### A survey of crystals that contain titanium for a prescribed elastic constant C44

The search covers 12 crystals that contain titanium, of which one with an elastic constant C44 of 68.9 GPa, to within 5.0 GPa, is required. Each candidate is calculated individually with PET-OMat-S in UPET 0.3.1. The table below lists the formation energy of each candidate, taken from earlier calculations.

```
candidate  structure  formation energy (eV/atom)
Ti6AlNi         Pm-3                     -0.2057
Ti2Mo2CN3       P3m1                     -0.7950
TiTaN           P3m1                     -1.1574
TiMo3          Fm-3m                     -0.1103
TiW2          I4/mmm                     -0.0494
TiFe3         P4/mmm                     -0.1943
Ti2PI          P-6m2                     -0.6842
TiNbCo4        F-43m                     -0.2375
ZrTiNb2N4        R3m                     -1.3477
ZrTi2VN4      P4/mmm                     -1.5494
TiWC            P3m1                     -0.5028
TiZnIn2N4      P-6m2                     -0.2702
```

Previous results for crystals that contain titanium indicate that the elastic constant C44 is mostly lower where the formation energy is higher. This relation informs the selection.

1. The first candidate is Ti2Mo2CN3, for which the elastic constant C44 comes out as 162.5 GPa.
2. Since the value exceeds the target, the next candidate should have a higher formation energy. The choice falls on TiW2 (-0.0494 eV/atom), which gives 49.1 GPa.
3. Drawing a straight line through the two most recent results, the target corresponds to a formation energy of approximately -0.1796 eV/atom. The closest remaining candidate is TiFe3, at -0.1943 eV/atom, which gives 92.9 GPa.
4. The last two results, joined by a straight line, point to a formation energy of about -0.1149 eV/atom. This is best matched among the remaining candidates by TiMo3 (-0.1103 eV/atom), for which the value is 69.4 GPa.

Accordingly, this is the crystal that was looked for, and no further candidates need be examined.